Which of 15 crystals of space group P-43m has a Debye temperature of 330 K, within 20 K? Debye temperature is calculated one candidate at a time with PBEsol in VASP 6.6.1. From earlier calculations, the candidates have the following mean nearest-neighbour distances.

```
candidate    mean nearest-neighbour distance (Å)
Hf3TiNi4Si4                               2.4385
Ga3InAs4                                  2.4834
In4Sb3P                                   2.6818
Mg4VN4                                    2.0437
Be4SO3                                    1.7498
LuY3Pt4Sb4                                2.8093
In4AsP3                                   2.5613
AlGa3Sb4                                  2.6509
B4SbAs3                                   2.1073
Mg4AgAu3Sb4                               2.7752
Al4SbAs3                                  2.4990
Al3GaP4                                   2.3651
Ga4SbAs3                                  2.4893
Lu3YNi4Sb4                                2.6815
Mg3BeSe4                                  2.3805
```

For crystals of space group P-43m, earlier results link a larger mean nearest-neighbour distance mostly to a lower Debye temperature, which guides the next choice. First candidate: In4Sb3P, Debye temperature 210 K. The result is too low, so Al4SbAs3 follows, its mean nearest-neighbour distance smaller at 2.4990 Å. Result 349 K. This crystal lies within tolerance of the target, and the search is complete.